The aim here is a mean nearest-neighbour distance of 3.0731 Å for BiSbTe3 (R-3m), to within 0.0008 Å, by adjusting the strain along [1-100] under uniaxial stress. Each trial is a calculation with PBE+D3(BJ) in VASP. It helps to keep in mind that the calculations cover just -1.5, 0, +1.5 and +3 %, and nothing beyond these settings.

The search opens at -1.5 %, with a result of 3.0599 Å. With the current result too low, physics offers a clear hint: stretching a crystal usually moves its atoms apart. Following that hint, the search moves to +1.5 %, which gives 3.0729 Å. This is close enough to the target of 3.0731 Å, so the search stops after two runs.